## Fermi velocity of Rh (fcc) as a function of pressure

Sought here is the pressure at which Rh (fcc) attains a Fermi velocity of 6.62 ×10⁵ m/s, within 0.02 ×10⁵ m/s, as calculated with PBEsol in SIESTA. Runs are restricted to 0, 5, 10 and 15 GPa, and no intermediate settings can be computed.

At 0 GPa, the first run gives 6.20 ×10⁵ m/s. A value that is too low, from a first run at an extreme setting, leaves settings on one side only. Next in line was 5 GPa, which gave 6.35 ×10⁵ m/s. The last two runs, joined by a straight line, point to about 14.0 GPa. Taking the nearest setting, 15 GPa, gives 6.62 ×10⁵ m/s. That is close enough to 6.62 ×10⁵ m/s, so the search stops after three runs.